Using ABINIT with G0W0@PBE, we search for the strain along [111] under uniaxial stress at which AlAs (zinc blende) has a minimum direct gap of 2.639 eV, to within 0.007 eV. We took structures that had already been relaxed with PBEsol. Runs can be done at -3, -2, -1 and 0 %, but not at any setting in between or beyond.

At 0 %, the first result is 2.706 eV.

The first run used the setting at one end of the range, and its value came out too high. That leaves only settings on one side, so the next run uses -2 %. It gives 2.637 eV. That meets the target of 2.639 eV. The search is complete after two runs.